Calculations with MACE-MPA-0, carried out in MACE for one candidate after another, are used to find which of 11 crystals that contain lithium has a longitudinal speed of sound of 4.31 km/s within 0.10 km/s.

Already available for all candidates is the mean atomic mass, listed in the following table.

```
candidate            mean atomic mass (u)
NaLiTa2S6 (Cmmm)                       58
Li2MgSnS4 (Pc)                         36
Li16Ta2P8O (R-3)                       27
Li3AlGa2O6 (P31m)                      24
Li2TmIn (Heusler)                      74
Li6BiAs (P4/mmm)                       41
LiAg7O4 (R-3m)                         69
Na7LiSe4 (P-43m)                       40
Li4MgCdO4 (C2/m)                       23
SrLi4Se2I2 (P4/mmm)                    59
LiSbSe2 (Pmmn)                         72
```

In the search that follows, one guide is the trend seen earlier for crystals that contain lithium: where the mean atomic mass is higher, the longitudinal speed of sound is mostly lower.

1. For Li3AlGa2O6, the first candidate, the calculation gives 6.40 km/s.
2. Above the target as it is, this result calls for a crystal with a higher mean atomic mass. The choice falls on SrLi4Se2I2, with 59 u, which gives 3.33 km/s.
3. Below the target as it is, this result calls for a crystal with a lower mean atomic mass. The choice falls on Na7LiSe4, with 40 u, which gives 4.35 km/s.

Here the target of 4.31 km/s is met, and the crystal in question has been found after three runs.